Among 11 crystals that contain caesium, one with a minimum direct gap of 5.31 eV, within 0.20 eV, was sought. Each candidate was calculated in turn with PBE0@PBE in GPAW 26.7.0. Relaxed structures were taken from prior PBEsol calculations. The following table lists the mean atomic mass of each candidate, which was known before any calculation.

<table>
<tr><th>candidate</th><th>mean atomic mass (u)</th></tr>
<tr><td>Cs2AgSbF6 (Fm-3m)</td><td>60.9</td></tr>
<tr><td>Cs2Se3 (Cmc2_1)</td><td>100.5</td></tr>
<tr><td>CsRbPbCl6 (F-43m)</td><td>70.9</td></tr>
<tr><td>CsKMgTe2 (P-4m2)</td><td>90.3</td></tr>
<tr><td>CsAgCl2 (Cmcm)</td><td>77.9</td></tr>
<tr><td>CsCl (rock salt)</td><td>84.2</td></tr>
<tr><td>Cs2Cd2Br3Cl3 (R-3m)</td><td>83.7</td></tr>
<tr><td>CsSrCl3 (Cm)</td><td>65.4</td></tr>
<tr><td>Cs2ZrI6 (Fm-3m)</td><td>124.3</td></tr>
<tr><td>Cs2SnBr6 (Fm-3m)</td><td>96.0</td></tr>
<tr><td>CsLuS2 (R-3m)</td><td>93.0</td></tr>
</table>

Earlier results for crystals that contain caesium showed that those with a higher mean atomic mass mostly had a smaller minimum direct gap. This guided the choice of candidates.

1. The search began with Cs2SnBr6, whose minimum direct gap came out as 3.13 eV.
2. The value fell short of the target, so the search moved to a lower mean atomic mass, taking CsRbPbCl6 (70.9 u). It gave 3.16 eV.
3. To raise the value, a lower mean atomic mass was needed. Cs2AgSbF6, with a mean atomic mass of 60.9 u, came next and gave 5.40 eV.

With this, the crystal matching 5.31 eV had been found, after three runs.